**Which strain along [0001] under uniaxial stress yields the wanted transverse strain in InAlN2 (P3m1)**

At what strain along [0001] under uniaxial stress does the transverse strain of InAlN2 (P3m1) reach -0.257 %, within 0.030 %? Calculations with PBEsol in VASP 6.6.1 answer this. Runs are possible only at -1, -0.5, +0.5 and +1 %.

At -0.5 %, the result is 0.132 %. The value so far is too high. Since a crystal that is stretched in one direction usually shrinks across it, the next setting is +0.5 %. It gives -0.127 %.

Assuming a straight line through the last two runs, the target falls at about +1.00 %. The nearest setting, +1 %, gives -0.248 %. Close enough to the target of -0.257 %. The search ends after three runs.